Screening crystals of space group P3m1 for a target Young's modulus

Using PET-OMAD-S in UPET 0.3.1, we calculate the Young's modulus of 12 crystals of space group P3m1 one by one until we find a Young's modulus of 83.88 GPa within 9.00 GPa. From earlier calculations we have the following values of mean nearest-neighbour distance for the candidates.

| candidate | mean nearest-neighbour distance (Å) |
|---|---|
| Hg6Te3Se2S | 2.68 |
| Ge3Pb | 2.54 |
| Al2In6AsP7 | 2.48 |
| Zn2Hg2SeS3 | 2.42 |
| Li2AlGa2As | 2.63 |
| MgZnTe2 | 2.67 |
| CdHg3TeS3 | 2.56 |
| ZrTa3Al2C2 | 2.35 |
| Si4Ge7Sn5 | 2.50 |
| InBP2 | 2.12 |
| TiTaCN | 2.19 |
| NbWSi2C4 | 1.94 |

Earlier results for crystals of space group P3m1 show that those with a larger mean nearest-neighbour distance mostly have a lower Young's modulus. We use this to decide which candidate to try next.

Starting with InBP2, we find a Young's modulus of 115.65 GPa.

That is too high, so the next candidate has a larger mean nearest-neighbour distance: ZrTa3Al2C2, with 2.35 Å. It gives 270.92 GPa.

This is a step in the wrong direction: ZrTa3Al2C2 moved away from the target even though the mean nearest-neighbour distance suggested otherwise. We carry on. To lower the result, Hg6Te3Se2S is chosen, whose mean nearest-neighbour distance is larger (2.68 Å). Its value is 33.92 GPa.

The linear estimate through the last two points is a mean nearest-neighbour distance of about 2.61 Å. We calculate Li2AlGa2As, whose mean nearest-neighbour distance of 2.63 Å is closest, and get 64.75 GPa.

Fitting a straight line to the last two results points to a mean nearest-neighbour distance of about 2.60 Å. The nearest candidate left is CdHg3TeS3 with 2.56 Å, and we find 35.72 GPa.

The result for CdHg3TeS3 moved away from the target, against the rule of thumb. So the mean nearest-neighbour distance is not all that counts, and we continue the search. As the value falls short of the target, the next candidate is chosen with a smaller mean nearest-neighbour distance. This is Al2In6AsP7 (2.48 Å), which yields 82.06 GPa.

That makes it the crystal we set out to find.